Among 11 crystals that contain tin, one with a formation energy of -0.74 eV/atom is sought. The tolerance is 0.10 eV/atom. Candidates are calculated one after the other with r2SCAN in the unnamed code.

Each candidate already has a calculated volume per atom. The values are as follows.

| candidate | structure | volume per atom (Å³) |
|---|---|---|
| Sn4Te3S5 | R3m | 27.859 |
| Al2Ga2SnO8 | C2/m | 11.136 |
| GeSn5N8 | Pm | 15.807 |
| MgZnSn | half-Heusler | 21.603 |
| InCuSnO4 | Pmc2_1 | 12.572 |
| InAg6Sn | Pmm2 | 19.193 |
| ZrSnO4 | I4_1/a | 11.459 |
| Si2Sn | C2/m | 24.472 |
| CdSnO3 | R3c | 12.391 |
| NiSnSb | Pmn2_1 | 20.779 |
| SnSiO4 | Cmmm | 9.850 |

Earlier results for crystals that contain tin show a trend. Those with a larger volume per atom mostly have a higher formation energy. This guides the choice. The rule applies only to crystals that contain tin.

The opening candidate is CdSnO3, with a result of -1.63 eV/atom.

The value falls short. A larger volume per atom should help. GeSn5N8 has 15.807 Å³ and gives 0.18 eV/atom.

A linear estimate from the last two results points to a volume per atom near 14.071 Å³. The closest candidate left is InCuSnO4, with 12.572 Å³. Its result is -1.45 eV/atom.

No crystal was found. By the guiding rule, the volume per atom should lie between 12.572 Å³ and 15.807 Å³. None of the remaining candidates has a volume per atom in that window. The nearest value was -1.45 eV/atom, for InCuSnO4. The target was -0.74 eV/atom.